Which of 12 crystals with the wurtzite structure has a lattice parameter a of 4.408 Å, within 0.050 Å? Candidates were calculated one at a time with LAK in VASP 6.6.1.

The candidates, with their mean atomic mass as already known:

```
candidate  mean atomic mass (u)
SiGe                         50
BN                           12
SiSn                         73
AlSb                         74
InN                          64
MgS                          28
AlN                          20
InP                          73
GaN                          42
ZnS                          49
BP                           21
MgSe                         52
```

Earlier results for crystals with the wurtzite structure showed that those with a higher mean atomic mass mostly had a larger lattice parameter a. This guided the choice of candidates.

The search began with BP, which gave 3.204 Å. Too low, so the search moved to a higher mean atomic mass, choosing SiSn at 73 u. It gave 4.299 Å. The result was too low. Next came AlSb, with a higher mean atomic mass of 74 u, which gave 4.418 Å. This crystal met the target within the tolerance, so the search ended here.